### Control of the strain normal to the plane of Mn3Co2Ni (P4/mmm) by biaxial strain in the (001) plane

We sought the biaxial strain in the (001) plane at which the strain normal to the plane of Mn3Co2Ni (P4/mmm) reaches 1.834 %, within 0.200 %, using PBE calculations in the unnamed plane-wave code. The accessible settings are restricted to -1.6, -0.8, +0.8 and +1.6 %.

We started at +0.8 % and obtained -0.786 %. So far the result is too low. It is known that a crystal that is stretched in a plane usually gets thinner across it. The search therefore moves to -0.8 %. There the value is 0.841 %.

The last two runs define a straight line that meets the target at roughly -1.78 %. The nearest setting we could use was -1.6 %, and it gave 1.736 %. This lies within the tolerance of the target value. No further runs are needed.

All runs are collected in the following table in chronological order.

| strain (%) | normal strain (%) |
|---|---|
| 0.8 | -0.786 |
| -0.8 | 0.841 |
| -1.6 | 1.736 |